**Screening crystals that contain nitrogen by density**

Among 12 crystals that contain nitrogen, we look for one with a density of 5.1 g/cm³ within 0.2 g/cm³. PBE calculations in CP2K handle one candidate after the other. Below, we list the mean atomic mass that is already known for each candidate.

```
candidate   structure  mean atomic mass (u)
Zn4Si3GeN8        P-4                    33
AlW2N        P6_3/mmc                   102
Sc2InN3          P3m1                    41
Hf3Ge3N8         R-3m                    62
LiPbN        P4_2/mmc                    76
Zr5C2N3          R-3m                    52
AlIn5N6            R3                    57
ZrSeSN2         I-4m2                    46
TiMoN            Imma                    53
GaInBN3          P3m1                    40
SiGeN2O            Cc                    29
CaNiBN         P4/nmm                    31
```

The search draws on a trend from earlier results: crystals that contain nitrogen with a higher mean atomic mass mostly have a higher density.

First, we calculate Hf3Ge3N8 and obtain 8.6 g/cm³. Since the value is too high, we move to a lower mean atomic mass and calculate Zn4Si3GeN8 (33 u), which yields 5.1 g/cm³. With this result inside the tolerance, the search is complete.